Using MACE-MPA-0 in MACE, we calculate the lattice parameter a of 8 crystals of space group Fm-3m that contain boron one by one until a value of 8.228 Å, within 0.100 Å, is found. The table below gives the mean atomic mass of each candidate, which is known beforehand.

| candidate | mean atomic mass (u) |
|---|---|
| ZrB12 | 17.00 |
| Co21Pt2B6 | 58.37 |
| Mn2Co21B6 | 48.70 |
| LaGdB12 | 30.42 |
| Ba2RuBO6 | 48.25 |
| Fe2Co21B6 | 48.76 |
| GdB12 | 22.07 |
| Co21Ni2B6 | 48.96 |

Earlier results for crystals of space group Fm-3m that contain boron show that those with a higher mean atomic mass mostly have a larger lattice parameter a. We use this to guide the choice among the candidates.

The search opens with Co21Ni2B6, which gives 10.432 Å. We are above the target, so a crystal with a lower mean atomic mass comes next. For LaGdB12, with 30.42 u, the value is 8.296 Å. With this value inside the tolerance, the search is complete after two runs, and this crystal is the one sought.